## Search over biaxial strain in the (001) plane for a wanted density of Si4GeSn (I-4m2)

Calculations with PBEsol in GPAW 26.7.0 were used to find the biaxial strain in the (001) plane at which Si4GeSn (I-4m2) has a density of 3.54 g/cm³, within 0.01 g/cm³. No runs can be made at settings other than 0, +1.5, +3 and +4.5 %.

A first run was made at 0 % and gave 3.71 g/cm³. It is known that stretching a crystal usually lowers its density. With the current value too high, the search was therefore moved to +1.5 %, where 3.65 g/cm³ was found. By a linear estimate through the last two runs, about +4.2 % would be needed. At +4.5 %, the nearest setting available, 3.54 g/cm³ was obtained. With this result the target of 3.54 g/cm³ is reached within the tolerance, and the search was ended after three runs.